Biaxial strain in the (110) plane and the band gap of Ca2OsH6 (Fm-3m)

Target: a band gap of 2.641 eV ± 0.004 eV for Ca2OsH6 (Fm-3m), by adjusting the biaxial strain in the (110) plane. Calculations: PBE, SIESTA 5.4.2. Only the settings -1, 0, +1 and +2 % are available for runs.

Starting at 0 %, the result is 2.678 eV. The result lies above the target. To find the direction, a second run at +2 % follows, giving 2.598 eV. A straight line through the two latest runs hits the target near +0.9 %, so the next run is at +1 %. It gives 2.639 eV. This meets the target of 2.641 eV within tolerance, and the search ends after three runs in total.

The table below lists all runs described above, in the order in which they were made.

```
strain (%)  band gap (eV)
0                   2.678
2                   2.598
1                   2.639
```